The task is to pick from 10 crystals that contain nickel one whose transverse speed of sound is 2.48 km/s, to within 0.04 km/s. I run MACE-MPA-0 calculations in MACE for one candidate after another.

Here is the volume per atom of each candidate as known from earlier calculations.

```
candidate             volume per atom (Å³)
NbAl2Ni (Heusler)                     14.1
SrVNiAs2 (I-4m2)                      20.0
NiSiBi2O6 (R3)                        11.6
Ti2NiIrSi2 (Pmn2_1)                   14.1
Ni3PtSi4Ge4 (I4/mmm)                  15.6
NiCu4Sn (C2)                          13.3
Y3Al3NiPd2 (P-6)                      19.8
Ni2O3 (R-3c)                           9.2
Ni4Rh (Immm)                          11.7
CoNi2Pt (P2/m)                        12.4
```

Among crystals that contain nickel, a larger volume per atom has mostly gone with a lower transverse speed of sound in earlier results, and this guides my choice.

First I calculate Y3Al3NiPd2: 2.41 km/s.

The result is below the target. Next I try Ni3PtSi4Ge4, whose volume per atom is smaller (15.6 Å³), and obtain 2.25 km/s.

The result for Ni3PtSi4Ge4 moved away from the target, against the rule of thumb. So the volume per atom is not all that counts, and I continue the search. Since that falls short, I pick NbAl2Ni, with the smaller volume per atom of 14.1 Å³. Its result is 2.50 km/s.

The result for NbAl2Ni, 2.50 km/s, reaches the target of 2.48 km/s after three runs in total.